Search over the strain along [11-20] under uniaxial stress for a target volume per atom of TiTaNbN3 (P-6m2)

The question addressed here was at which strain along [11-20] under uniaxial stress the volume per atom of TiTaNbN3 (P-6m2) would equal 10.299 Å³ to within 0.008 Å³. It was answered with revTPSS calculations in VASP. The grid of settings comprised -1, 0, +1 and +2 % only.

At 0 %, the initial calculation yielded 10.357 Å³. The result was too high. It is known that stretching a crystal usually gives it more volume. The search therefore moved to -1 %, and this run gave 10.301 Å³. The result met the target of 10.299 Å³ within the tolerance, so no further runs were made.